Adjustment of the share of Pt replaced by Pd to reach a chosen density for GaPt3 (Cu3Au type)

The aim here is to find the share of Pt replaced by Pd at which GaPt3 (Cu3Au type) has a density of 17.9 g/cm³, within 0.4 g/cm³, using MACE-MPA-0 calculations in MACE 0.3.16. Runs are possible at 0, 16.7, 50, 83.3 and 100 % and at no other setting.

The search begins with a run at 100 %. The result is 10.5 g/cm³. With the first run at the limit of the range giving too low a value, the remaining settings all lie on one side of it. Of these, 50 % is taken next. The result is 14.2 g/cm³. This moves towards the target without reaching it. Continuing in the same direction, 16.7 % gives 16.6 g/cm³. Since the value has moved towards the target but not reached it, 0 % is tried next, with a result of 17.7 g/cm³. With this value inside the tolerance, the workflow finishes.